Aim: find the biaxial strain in the (111) plane at which Ta (bcc) has a density of 16.94 g/cm³ (tolerance 0.01 g/cm³). Method: PBEsol, run in Quantum ESPRESSO 7.5. Possible settings for the runs: -0.5, 0, +0.5 and +1 % only.

First run at −0.5 %: 17.11 g/cm³.
0 % next, because the value is too high and stretching a crystal usually lowers its density. Result: 17.02 g/cm³.
A straight line through the last two runs reaches the target at about +0.44 %. Nearest available setting is +0.5 %, which gives 16.94 g/cm³.
This is close enough to 16.94 g/cm³, so the search ends here, after three runs.

For reference, the full list of runs, in the sequence they were done:

| strain (%) | density (g/cm³) |
|---|---|
| −0.5 | 17.11 |
| 0 | 17.02 |
| 0.5 | 16.94 |